For HfO2 (P4_2/nmc), the strain along [001] under uniaxial stress is to be found at which the density equals 10.456 g/cm³ within 0.020 g/cm³. Runs are made with PBEsol in Quantum ESPRESSO 7.5. Runs are limited to the following settings: 0, +1.5, +3 and +4.5 %.

A first calculation is made at 0 %, with the result 10.694 g/cm³. Because stretching a crystal usually lowers its density, a value that is too high indicates on which side the search should continue. Accordingly, +1.5 % is tried next, and 10.569 g/cm³ is obtained. From a straight line through the two latest points, the target is expected at about +2.9 %. A run at +3 %, the nearest possible setting, gives 10.445 g/cm³. With this result inside the tolerance, the search is complete after three runs.

A complete record of the runs, arranged in the order of execution, is given in the table below.

```
strain (%)  density (g/cm³)
0                    10.694
1.5                  10.569
3                    10.445
```